## Strain along [11-20] under uniaxial stress needed for the target volume per atom of AlGaIn2P4 (R3m)

This report tracks a search for the strain along [11-20] under uniaxial stress that brings the volume per atom of AlGaIn2P4 (R3m) to 22.51 Å³ within 0.03 Å³, using PET-MAD-S 1.6+D3(BJ) in UPET. At present, runs can be done only at -2.4, -1.2, 0, +1.2 and +2.4 %.

Run 1 at -2.4 % gives 22.40 Å³.

So far the result is too low, and stretching a crystal usually gives it more volume. The search therefore moves to -1.2 %, giving 22.53 Å³. That lies within tolerance of the target of 22.51 Å³. The search ends after two runs.